## Finding the biaxial strain in the (010) plane that gives SnPbF4 (C222_1) a wanted mean nearest-neighbour distance

For SnPbF4 (C222_1) I look for the biaxial strain in the (010) plane that brings the mean nearest-neighbour distance to 2.2173 Å within 0.0004 Å. The runs are PET-OMAD-S calculations done in UPET. Calculations can be done at -2, -1, 0, +1 and +2 % and at no other settings.

I start at +1 % and obtain 2.2193 Å. I next try 0 %, because the current value is too high and stretching a crystal usually moves its atoms apart. The run gives 2.2176 Å. This result lies close enough to 2.2173 Å, and the search ends after two runs.